**Screening crystals of two elements for a target elastic constant C11**

Which of 9 crystals of two elements has an elastic constant C11 of 49.4 GPa within 10.0 GPa? Elastic constant C11 is calculated one candidate at a time with PET-MAD-S 1.6 in UPET. Each candidate's mean nearest-neighbour distance is already known from earlier calculations:

```
candidate    structure  mean nearest-neighbour distance (Å)
NbW3            P4/mmm                                 2.77
GePb2         fluorite                                 3.10
SiGe3            P-4m2                                 2.42
PdTe2             Pa-3                                 2.79
LaN          rock salt                                 2.62
ZnTe       zinc blende                                 2.65
CaCd         CsCl type                                 3.30
CuSe       zinc blende                                 2.35
TaN            WC type                                 2.22
```

Earlier results for crystals of two elements show that a larger mean nearest-neighbour distance mostly goes with a lower elastic constant C11. This guides the choice of candidates.

First candidate: PdTe2, 83.7 GPa.

The result is too high, which points to a larger mean nearest-neighbour distance. The next candidate is therefore GePb2, with a mean nearest-neighbour distance of 3.10 Å, and it gives 50.8 GPa.

Close enough to 49.4 GPa, so this is the crystal sought.